### Setting the volume per atom of GaInTe2 (I4/mcm) by adjusting the biaxial strain in the (110) plane

We want the biaxial strain in the (110) plane at which GaInTe2 (I4/mcm) has a volume per atom of 31.05 Å³, give or take 0.08 Å³, and find it with HSE06 in VASP 6.6.1. We can run calculations at -2, -1, 0, +1 and +2 % and at no other settings.

The first run, at -1 %, gives 30.30 Å³. The value so far is too low. Since stretching a crystal usually gives it more volume, the next run moves to 0 %, which gives 30.69 Å³.

From a straight line through the last two runs, the target should lie near +0.9 %. A run at +1 %, the nearest setting on offer, gives 31.10 Å³. That is within the tolerance, and the search is complete.